Here the aim is to find, among 11 crystals of space group Cm, one with an effective hole mass of 0.122 mₑ, within 0.030 mₑ. The calculations use LDA in GPAW and cover one candidate at a time. The structures used here come from an earlier relaxation with r2SCAN+D3(BJ).

Earlier calculations give the band gap for every candidate. They are listed below.

```
candidate    band gap (eV)
Ga6Se5S               0.85
W2MoSe2S4             0.91
Ga2InSe3              0.42
Mo4Se5S3              0.81
ZrHfSe3S              0.33
W3Se5S                0.93
Ga8Te2Se3S3           0.74
AlIn7Te8              0.31
PtSn2Se5S             0.83
AlIn7S8               0.81
WMo3S8                0.84
```

For crystals of space group Cm, a larger band gap mostly goes with a larger effective hole mass. The search uses this as a guide.

First, AlIn7S8 is calculated. The result is 0.276 mₑ. The result is too high. The next candidate is Ga8Te2Se3S3, with a smaller band gap of 0.74 eV. It gives 0.312 mₑ. This is further from the target than before, although the rule of thumb said otherwise. The case of Ga8Te2Se3S3 shows that the band gap is not all that counts. The search goes on. A result above the target was obtained, so Ga2InSe3 was selected, having a smaller band gap of 0.42 eV. The calculation gave 0.147 mₑ. Ga2InSe3 gives 0.147 mₑ, which meets the target.